The aim is to identify, from 14 crystals of three elements, a crystal whose effective hole mass equals 0.6 mₑ with a tolerance of 0.1 mₑ. Candidates are calculated one after another with PBE in VASP.

Earlier calculations provide the minimum direct gap for every candidate, as summarised in the following table.

| candidate | structure | minimum direct gap (eV) |
|---|---|---|
| Y2Mg3Sb4 | P-43m | 1.476 |
| TaGaO4 | Pmc2_1 | 2.938 |
| SiGeO4 | P-3m1 | 3.656 |
| Al5P4N | Imm2 | 0.613 |
| K2WO4 | spinel | 4.872 |
| Mg3Cd5Te8 | Amm2 | 1.152 |
| AlIn5P6 | Pm | 0.766 |
| Hf3SiO8 | C2/m | 2.731 |
| LaSeBr | Pnma | 1.587 |
| Ga3In2P5 | I-4m2 | 0.916 |
| K2AgBi | Cmcm | 0.931 |
| SnAs2S4 | Pnma | 0.779 |
| Zn3PbTe4 | P3m1 | 1.128 |
| InBN2 | Cm | 0.786 |

Previous results for crystals of three elements reveal a positive correlation: those with a larger minimum direct gap mostly exhibit a larger effective hole mass. This informs the order of evaluation.

The search starts with Y2Mg3Sb4, yielding 0.4 mₑ. As this falls short of the target, a crystal with a larger minimum direct gap is chosen next: LaSeBr, with 1.587 eV, which gives 0.6 mₑ. The result agrees with 0.6 mₑ within the tolerance, so this crystal is the one sought.